# Finding the share of Cl replaced by Br at which NaCl (rock salt) reaches a given transverse speed of sound

At which share of Cl replaced by Br does the transverse speed of sound of NaCl (rock salt) come to 1.922 km/s, to within 0.040 km/s? We answer this question with PBEsol calculations in GPAW. Only the settings 0, 25, 50, 75 and 100 % may be used for runs. Intermediate values are not accessible.

A first calculation at 0 % gives a value of 2.652 km/s. The first run was made at the extreme setting, and the value obtained is too high. Only settings on one side remain, so 50 % is taken next. It gives 2.211 km/s.

A linear estimate from the last two results places the target near 83 %. We therefore run at 75 %, the nearest setting available, and obtain 2.054 km/s. A straight line through the last two runs reaches the target at about 96 %. The nearest available setting is 100 %, which gives 1.928 km/s. This value is close enough to 1.922 km/s, and the search is complete after four runs.